Using SevenNet-0 in SevenNet 0.13.0, we vary the share of O replaced by S for Ba3Sr3Pb2O2 (P-4m2) until its volume per atom comes to 36.510 Å³, within 0.200 Å³. Runs are possible only at the following settings: 0, 25, 50 and 75 %.

The search begins with a run at 0 %, which gives 31.576 Å³.
Since the first run already used a setting at the edge of the range and gave too low a value, only one direction is left. The run with 25 % gives 33.097 Å³.
A straight line through the two latest results hits the target at about 81 %. The closest setting is 75 %, with a result of 36.373 Å³.
This result is close enough to 36.510 Å³, so we stop here.

The following table gives each of these runs in turn, from first to last.

```
share replaced (%)  volume per atom (Å³)
0                                 31.576
25                                33.097
75                                36.373
```